The target was a band gap of 3.225 eV, within 0.200 eV. The candidates were 13 films with (001) faces. I calculated one at a time, with PBEsol in Quantum ESPRESSO. These are the mean nearest-neighbour distances from earlier calculations, one per candidate.

| candidate | crystal structure | film | mean nearest-neighbour distance (Å) |
|---|---|---|---|
| Ca3Mo3Se4O8(001) | – | 8 Å, Se at the surface | 1.994 |
| Au(001) | fcc | 8.2 Å | 2.858 |
| MoGe2(001) | – | 8 Å, Ge at the surface | 2.644 |
| Co2Cu3(001) | Immm | 12.2 Å | 2.412 |
| KTcO4(001) | I4_1/a | 9.4 Å | 1.894 |
| ScBi(001) | rock salt | 9.0 Å | 2.915 |
| CdSe2O5(001) | C2/c | 13.1 Å | 1.771 |
| CoPd(001) | C2/m | 13.1 Å | 2.496 |
| LaTaO4(001) | P2_1/c | 7.6 Å | 1.978 |
| LiCl(001) | rock salt | 7.6 Å | 2.477 |
| GeSnO4(001) | P2_1/c | 7.4 Å | 1.884 |
| Ti3SO5(001) | – | 14 Å, S at the surface | 1.871 |
| YSc(001) | – | 10 Å, Sc at the surface | 3.255 |

Among films with (001) faces, a larger mean nearest-neighbour distance mostly goes with a smaller band gap. That guides the choice here.

First up was ScBi(001). The result was 0.000 eV. The result was below the target. So I went to a smaller mean nearest-neighbour distance and chose Ca3Mo3Se4O8(001) (1.994 Å). That gave 0.970 eV. That falls short. A crystal with a smaller mean nearest-neighbour distance should help, so I ran CdSe2O5(001), whose mean nearest-neighbour distance is 1.771 Å. It gave 3.132 eV. This one fits, so I stopped here.